## Change in volume per atom across point defects in crystals that contain hafnium: searching for a target value

The question is which of 12 point defects in crystals that contain hafnium has a change in volume per atom of -2.321 %, within 0.200 %. The change in volume per atom is calculated with rev-vdW-DF2 in VASP 6.6.1, one candidate at a time. Here are the distances to the site's neighbours of the candidates, taken from calculations done before:

| candidate | crystal structure | defect | mean distance to neighbours (Å) |
|---|---|---|---|
| Hf3SeS5 | P3m1 | Zr-doped, cell of 36 atoms | 2.6189 |
| HfSnSe4 | P-3m1 | Cl-doped, cell of 24 atoms | 2.8097 |
| ZrHf2Se3S3 | P3m1 | Br-doped, cell of 36 atoms | 2.7955 |
| HfPt2SnSe8 | P2/m | Ga-doped, cell of 24 atoms | 2.6506 |
| HfSeS | P-3m1 | 12.5% P | 2.5664 |
| HfS2 | CdI2 type | Te-doped, cell of 27 atoms | 2.8625 |
| HfMoTeSe3 | P3m1 | Ta-doped, cell of 24 atoms | 2.6107 |
| HfSnS4 | P-3m1 | Al-doped, cell of 24 atoms | 2.4646 |
| HfSnSe2S2 | P3m1 | Ga-doped, cell of 24 atoms | 2.6193 |
| ZrHf4S10 | C2/m | 10% As | 2.7180 |
| ZrHfSe4 | P-3m1 | 25% Br, +1.5% biaxial strain in the (0001) plane | 2.8146 |
| HfTaTe4 | P2/m | Bi-doped, cell of 24 atoms | 2.9487 |

Looking at earlier results for point defects in crystals that contain hafnium, the ones with a larger distance to the site's neighbours mostly show a larger change in volume per atom, so the distance to the site's neighbours serves as a guide in the choice.

The calculation for ZrHfSe4 with 25% Br, the first candidate, gives 1.571 %. The result is above the target, so I moved to a crystal with a smaller distance to the site's neighbours, namely Al-doped HfSnS4 (2.4646 Å). That gives -2.767 %. We are below the target, so I chose HfSeS with 12.5% P, which has a larger distance to the site's neighbours (2.5664 Å). The calculation gives -1.501 %. Result after three runs: no crystal found. What we computed and the rule behind the search both point to a distance to the site's neighbours between 2.4646 Å and 2.5664 Å for the crystal we are after. Every untried candidate falls outside that range. The closest was Al-doped HfSnS4, at -2.767 %.